The share of Ta replaced by Nb at which Ta2O5 (Pbam) reaches a target lattice parameter a

At which share of Ta replaced by Nb does the lattice parameter a of Ta2O5 (Pbam) come to 5.737 Å, within 0.002 Å? I answered this with calculations using PBE in Quantum ESPRESSO 7.5. Only 0, 25, 50, 75 and 100 % can be used as settings.

Starting at 50 %, I obtain 5.726 Å. Because the result is too low and a single point gives no direction, the next run was at 100 %. It yields 5.704 Å. A linear estimate from the last two points gives about 25 %, so I chose the nearest available setting, 25 %. This yields 5.736 Å. This falls within the tolerance, which ends the search after three runs.